Calculations with RPBE in SIESTA determine at which strain along [010] under uniaxial stress the band gap of Al2Ga3InN6 (Cm) comes to 2.02 eV within 0.01 eV. All calculations use structures that we first relax with PBEsol. The available settings are limited to -1, 0, +1 and +2 %.

At +1 %, the first calculation yields 1.99 eV. This is too low, and a single run does not show which way to go, so we add a run at 0 %. It gives 1.96 eV. The last two runs define a straight line that meets the target at about +2.0 %. We therefore calculate at +2 %, the nearest option, which gives 2.02 eV. The result meets the target of 2.02 eV within the tolerance, so the search stops after three runs.